**Determination of the biaxial strain in the (001) plane at which Al5AsP4 (I-4) attains a specified density**

The aim is a density of 2.61 g/cm³ (tolerance 0.01 g/cm³) for Al5AsP4 (I-4), to be reached by adjusting the biaxial strain in the (001) plane. All runs are carried out with tblite at the GFN1-xTB level. Runs are limited to the following settings: -3, -2, -1 and 0 %.

At 0 %, a value of 2.59 g/cm³ is obtained. So far the value is too low. It is known that stretching a crystal usually lowers its density, and the search is therefore moved to -1 %, where 2.61 g/cm³ results. The result agrees with the target, 2.61 g/cm³, to within the tolerance. The search is therefore stopped.